A screen of crystals that contain boron for a chosen Grüneisen parameter

The task: find, among 10 crystals that contain boron, one with a Grüneisen parameter of 0.702, to within 0.050. Each candidate is calculated separately with PET-OMAD-S in UPET. Here is the formation energy for each candidate, taken from earlier calculations.

```
candidate  structure  formation energy (eV/atom)
AlBSb2           R3m                       0.306
RuB2            Fddd                      -0.202
InB2N3          P3m1                      -0.227
TiV2B6          R-3m                      -0.904
B4P3N             Cm                      -0.322
GaBSb2         P-4m2                       0.245
AlBP2            R3m                      -0.219
LuY2B6          R-3m                      -0.619
Hf2VB6          R-3m                      -0.915
InB3P4         P-43m                       0.018
```

In crystals that contain boron, formation energy and Grüneisen parameter mostly move in opposite directions: a higher formation energy goes with a smaller Grüneisen parameter. Earlier results show this, and we use it here.

1. The first candidate is RuB2. Its Grüneisen parameter comes out at 1.026.
2. Too high. We move to a higher formation energy and pick GaBSb2, whose formation energy is 0.245 eV/atom. This gives 0.703.

This crystal meets the target of 0.702. The search ends after two runs.